Objective: one of 11 crystals that contain niobium with a maximum zone-centre phonon frequency without LO shift of 543.39 cm⁻¹, to within 30.00 cm⁻¹. Method: PET-OMat-S in UPET 0.3.1, one candidate per run. The following table lists the known mean atomic mass of each candidate.

```
candidate	structure	mean atomic mass (u)
NbVAg2O6	R3	45.56
ZrNbSiGe	R3m	71.21
Nb3Co2Mo	Fmm2	82.09
TiNbH4	R-3m	24.13
NbN	WC type	53.46
TiNbMo2	Imm2	83.17
LiNbMoO6	R3	32.42
Ti4Nb4Si5Ge3	Pm	57.59
Nb2VMoSi8	P4/mmm	46.45
TiNbV2O8	Cmmm	30.89
Hf2TaNbGe4	Pmmm	115.17
```

Previous results for crystals that contain niobium establish a tendency for the maximum zone-centre phonon frequency without LO shift to be lower where the mean atomic mass is higher. The search makes use of this.

For ZrNbSiGe, the first candidate, the calculated maximum zone-centre phonon frequency without LO shift is 367.52 cm⁻¹. The last value lies below the target. Moving to a lower mean atomic mass, NbN (53.46 u) is calculated, and 530.22 cm⁻¹ is obtained. This crystal is therefore identified as the one sought, and no further candidates are examined.